Search among 13 crystals of three elements for one with a density of 12.374 g/cm³, with a tolerance of 0.300 g/cm³. The density of each candidate is calculated in turn, with MACE-MPA-0 in MACE.

The mean atomic mass of each candidate is already known and is listed below.

| candidate | structure | mean atomic mass (u) |
|---|---|---|
| In2AsP | Cm | 83.88 |
| Cr3ReSi4 | R3 | 56.82 |
| ZnCuO2 | Cm | 40.23 |
| BeCuO2 | I-42d | 26.14 |
| SnPbO3 | R3m | 74.78 |
| MnAuSb | half-Heusler | 124.56 |
| Au3Pd3Sn2 | R-3m | 143.45 |
| NdAu2Ge2 | I4/mmm | 136.69 |
| FeMoB2 | Pmc2_1 | 43.35 |
| TiCrN2 | P4/nmm | 31.97 |
| PdPtSi | Pm | 109.86 |
| LiInS2 | P3m1 | 46.47 |
| Mg4As2O9 | P-3c1 | 26.07 |

For crystals of three elements, past results show a higher mean atomic mass usually together with a higher density. Candidates are picked accordingly. A first calculation on FeMoB2 returns 7.755 g/cm³. With the value too low, PdPtSi comes next for its higher mean atomic mass of 109.86 u, and it gives 12.456 g/cm³. Found it. This crystal meets the tolerance after two runs.